Finding the biaxial strain in the (100) plane that gives Li2AgAuPd2O4 (Pmm2) a chosen density

Runs in UPET 0.3.1 with PET-OMat-S are used to find the biaxial strain in the (100) plane at which the density of Li2AgAuPd2O4 (Pmm2) comes to 7.575 g/cm³, to within 0.020 g/cm³. No setting other than -1, 0, +1 and +2 % can be run.

First run at 0 %: the result is 7.683 g/cm³.

+1 % is tried next because the value so far is too high and stretching a crystal usually lowers its density. The result is 7.578 g/cm³.

That is within the tolerance, so the search ends here.